The aim here is to find the biaxial strain in the (0001) plane at which Ga4Se3S (P3m1) has an effective electron mass of 0.126 mₑ to within 0.004 mₑ. We address this with PBE+D3(BJ) in VASP. Runs are available at -2, -1, 0, +1 and +2 % and at no other settings.

A first run at 0 % returns 0.135 mₑ. This is too high, and a single run does not tell us which way to go, so we made a second run at +2 %. It gives 0.112 mₑ. From a straight line through the last pair of results, the target should be reached near +0.8 %. The nearest setting available to us is +1 %, and it yields 0.123 mₑ. This meets the target of 0.126 mₑ within the tolerance, which concludes the search.